Tuning the transverse strain of InGe2SbTe5 (P3m1) by strain along [1-100] under uniaxial stress

This search looks for the strain along [1-100] under uniaxial stress at which the transverse strain of InGe2SbTe5 (P3m1) hits 0.28 % to within 0.06 %, using rVV10 as implemented in the unnamed code. Only -1.6, -0.8, +0.8 and +1.6 % are available as settings for a run.

A first calculation at +0.8 % yields -0.28 %.

Our last value was too low, and since a crystal that is stretched in one direction usually shrinks across it, we know where to look next. The run at -0.8 % gives 0.28 %. That meets the target of 0.28 % within the tolerance, so no further runs are needed.